A search for electron affinity among films that contain arsenic

Here we search 12 films that contain arsenic for an electron affinity of 3.7 eV, to within 0.1 eV. Each candidate is calculated in turn with PBE+D3, using CP2K 2026.2. The geometries come from an earlier relaxation with PBE. Here is the band gap for each candidate, taken from earlier calculations.

| candidate | crystal structure | film | band gap (eV) |
|---|---|---|---|
| GaInAs2(11-20) | R3m | 8.4 Å | 0.94 |
| GaAlAs2(11-20) | R3m | 8.1 Å | 1.14 |
| Al4AsP3(11-20) | R3m | 5.9 Å | 0.34 |
| Ga2AsP(11-20) | R3m | 4.0 Å | 1.78 |
| AlGaInAs3(010) | – | 10 Å, As at the surface | 0.80 |
| Ga2In2AsP3(11-20) | R3m | 6.1 Å | 0.57 |
| Al2Ga3As3P2(11-20) | R3m | 8.0 Å | 1.17 |
| AlAs(110) | zinc blende | 6.1 Å | 0.31 |
| ZnSiAsP(11-20) | R3m | 3.9 Å | 0.50 |
| GaIn4As3P2(100) | Imm2 | 4.2 Å | 1.31 |
| CuAgAs2S2(100) | Pmn2_1 | 5.8 Å | 1.05 |
| Al5Ga5In5As9P6(010) | – | 10 Å, P at the surface | 0.82 |

Previous results for films that contain arsenic point to a simple pattern. Where the band gap is larger, the electron affinity is mostly smaller, and the search follows that.

We start with ZnSiAsP(11-20). Its electron affinity comes out at 4.4 eV. The result is above the target. Moving to a larger band gap, we try GaAlAs2(11-20) (1.14 eV), which gives 4.1 eV. Above target. Next is GaIn4As3P2(100), chosen for its larger band gap (1.31 eV), and it gives 3.9 eV. Too high, so the next pick has a larger band gap. That is Ga2AsP(11-20), at 1.78 eV, and it comes out at 3.7 eV. That matches 3.7 eV closely enough, so this crystal is the one.